Screening crystals that contain calcium for a chosen bulk modulus

The problem is to find which of 15 crystals that contain calcium has a bulk modulus of 67 GPa, within 3 GPa. The bulk modulus is calculated with PET-OMAD-S in UPET 0.3.1, for one candidate at a time.

Earlier work has established the mean nearest-neighbour distance of all candidates. The values are as follows.

```
candidate   structure  mean nearest-neighbour distance (Å)
CaMg2C3N6        C2/m                                 1.49
SrCaCd4As4       C2/m                                 2.77
Ca4S3O          Pm-3m                                 2.74
SrCaZnN2         Cmcm                                 2.07
CaCu2SiTe4      I-42m                                 2.61
CaAlSiH          P3m1                                 2.09
CaZn2Ga2       P4/nmm                                 2.62
Ca2PI            R-3m                                 2.95
CaCd3O4         Pm-3m                                 2.36
CsCaIBr2       P4/mmm                                 3.10
SrCaTe2        P4/mmm                                 3.23
BaCaSb4            Pm                                 3.07
CaGa2P2      P6_3/mmc                                 2.51
NaCa6LiN2       P-6m2                                 2.63
Ca6SbPCl6      P4/mmm                                 2.82
```

The choice is guided by a tendency seen in earlier results for crystals that contain calcium: a larger mean nearest-neighbour distance mostly goes with a lower bulk modulus.

Starting with CaCu2SiTe4, we obtain 45 GPa. The result falls short of the target. We therefore turn to CaCd3O4, whose mean nearest-neighbour distance is smaller at 2.36 Å, and obtain 130 GPa. The last two results suggest, on a straight line, a mean nearest-neighbour distance of about 2.55 Å. We therefore calculate CaGa2P2, whose mean nearest-neighbour distance of 2.51 Å is the closest remaining, and obtain 66 GPa. This crystal is therefore the one sought, and the search ends here.